At what biaxial strain in the (0001) plane does MgCdSiGeO6 (R3) reach a band gap of 2.469 eV, to within 0.020 eV? To find out, we run PBE calculations in VASP at several settings. Only the following settings are available for runs: 0, +0.75, +1.5 and +2.25 %.

We start at 0 % and get 2.818 eV. With the first run at the end of the range already too high, every remaining candidate lies on one side. The workflow picks +0.75 % and obtains 2.713 eV. Going by a straight line through the two latest results, the target should be at roughly +2.49 %. So we take +2.25 %, the nearest available, and obtain 2.476 eV. That is close enough to 2.469 eV, and the search ends after three runs.

For reference, here are all of the runs from this section in the order they were made.

```
strain (%),band gap (eV)
0,2.818
0.75,2.713
2.25,2.476
```